**Finding the biaxial strain in the (010) plane that gives Cd4SiGeO8 (P2/m) a chosen minimum direct gap**

For Cd4SiGeO8 (P2/m), which biaxial strain in the (010) plane gives a minimum direct gap of 0.62 eV, within 0.02 eV? We answer this with calculations in VASP, using LDA. The geometries were not relaxed with the method used here but beforehand with HSE06. Only the settings 0, +0.8, +1.6 and +2.4 % are available for calculation.

Starting at 0 %, we obtain 0.83 eV.

With the first setting already at the limit of the range and its result too high, every remaining candidate lies on one side. Next in line is +0.8 %, with a result of 0.73 eV.

Drawing a straight line through the last two results, we expect the target at about +1.68 %. The nearest setting we can use is +1.6 %. It gives 0.61 eV.

The result falls within the tolerance, so no further runs are needed. In all, three runs were made.

The table below lists every run described above, in the order in which it was carried out.

```
strain (%),minimum direct gap (eV)
0,0.83
0.8,0.73
1.6,0.61
```